**Screening crystals that contain cadmium for a target effective electron mass**

Target: an effective electron mass of 0.061 mₑ, within 0.007 mₑ, among 9 crystals that contain cadmium. Candidates are computed in turn with PBE in GPAW.

From earlier calculations, the candidates have the following band gaps:

```
candidate,structure,band gap (eV)
Mg5Cd3Se3S5,Cm,1.787
MnCdS2,Cm,1.164
Mg3CdO4,Pm-3m,1.074
CdGeP2,I-42d,0.621
Zn3CdTe4,Amm2,0.833
Li6CdCl8,Fm-3m,4.197
Zn5CdSeS5,P3m1,1.214
Ga2CdSe4,I-4,1.335
AlInCdTe4,I-4,1.267
```

Earlier results for crystals that contain cadmium show that a larger band gap mostly goes with a larger effective electron mass, which guides the choice.

Ga2CdSe4 comes first. Its effective electron mass is 0.139 mₑ. To come down, the next choice is CdGeP2, whose band gap of 0.621 eV is smaller. It gives 0.062 mₑ. This crystal fits the target, so the search stops here.